At which biaxial strain in the (001) plane does the density of SiGeO4 (P2/c) hit 5.473 g/cm³, within 0.010 g/cm³? We find out by running PET-OMAD-S calculations in UPET. The settings available for runs are -1, 0, +1 and +2 %, and only those.

At 0 %, the first result is 5.397 g/cm³. So far the result is too low. We know that stretching a crystal usually lowers its density, so that points to −1 % as the next setting. It gives 5.473 g/cm³. Good enough: it is inside the tolerance band around 5.473 g/cm³, so no further runs are needed.